# Adjusting the strain along [001] under uniaxial stress to set the minimum direct gap of GeO2 (rutile)

The question was at which strain along [001] under uniaxial stress the minimum direct gap of GeO2 (rutile) would reach 3.84 eV, within 0.03 eV. Calculations with GLLB-SC in GPAW were used to answer it. Relaxation of the crystal structures had been carried out earlier, with PBE. No settings other than -4.5, -3, -1.5 and 0 % could be used for the runs.

A first run was made at 0 %. It gave 3.18 eV. A value that was too low came from the first run, which had used the outermost setting. This left settings on a single side, and the run with -1.5 % that came next gave 3.39 eV.

A linear estimate from the last two runs placed the target near -4.7 %. The run was made at the nearest available setting, -4.5 %, and gave 3.83 eV. With this value inside the tolerance, the search was complete after three runs.